**Picking a crystal by its effective hole mass: a look at crystals of three elements**

Among 12 crystals of three elements, we calculate the effective hole mass of one candidate at a time with vdW-DF-C09 in SIESTA, looking for one within 0.030 mₑ of 1.030 mₑ.

Previous calculations provide a starting point: the minimum direct gap of each candidate, shown here.

```
candidate,minimum direct gap (eV)
Cd5SeS4 (R3m),0.781
LiBiSe2 (R-3m),0.969
YGaO3 (cubic perovskite),3.410
MgHgO2 (R-3m),2.195
Zn2AsI (R3m),0.495
RbTlH2 (P4/mmm),1.128
Al5As2P3 (R3m),2.169
MgGeN2 (R-3m),2.515
MoSeS (P-6m2),0.963
Sr2SiO4 (I4/mmm),4.680
TiSi4C5 (I-4m2),1.030
WMo3S8 (Pmm2),1.402
```

Among crystals of three elements, a larger minimum direct gap has mostly gone together with a larger effective hole mass in earlier results. That helps decide which candidate to try.

We start with RbTlH2, which comes out at 0.380 mₑ. That falls short of the target, which points to a larger minimum direct gap. The choice is YGaO3, with a minimum direct gap of 3.410 eV, and it comes out at 0.768 mₑ. Since the value falls short, we look for a larger minimum direct gap and choose Sr2SiO4, with 4.680 eV. Its result is 1.134 mₑ. The trail ends here without a match. The pattern in the data points to a minimum direct gap somewhere between 3.410 eV and 4.680 eV, but no candidate that is still untested lies in that range. Of the crystals we did try, Sr2SiO4 came nearest, with 1.134 mₑ.